Target: a volume per atom of 29.89 Å³ for Na6BiSb (P-6m2), within 0.02 Å³. Setting: strain along [1-100] under uniaxial stress. Method: r2SCAN in the unnamed code. For this, the options are -0.5, 0, +0.5 and +1 %, with nothing outside that list.

First up is 0 %, giving 29.92 Å³. -0.5 % comes next, because the value is too high and stretching a crystal usually gives it more volume. This run gives 29.83 Å³. The search ends without a match. The target of 29.89 Å³ falls between the results for the neighbouring settings -0.5 % and 0 %, and both miss the tolerance. 0 % comes closest with 29.92 Å³. Interpolating linearly puts the target at roughly -0.17 %.